Tuning the volume per atom of BeTe (zinc blende) by strain along [110] under uniaxial stress

This search aimed to find the strain along [110] under uniaxial stress that brings the volume per atom of BeTe (zinc blende) to 22.95 Å³, within 0.03 Å³. All runs used r2SCAN in the unnamed code. Only the settings -2.4, -1.2, 0, +1.2 and +2.4 % were available for the runs.

At 0 %, the first calculation gave 22.63 Å³. Because stretching a crystal usually gives it more volume and the last result was too low, the next setting followed directly: +1.2 %. Its run gave 22.79 Å³.

From a linear estimate through the last two runs, the target lay at about +2.4 %. We ran the nearest available setting, +2.4 %, and got 22.95 Å³. That result met the target of 22.95 Å³, and no further runs were made.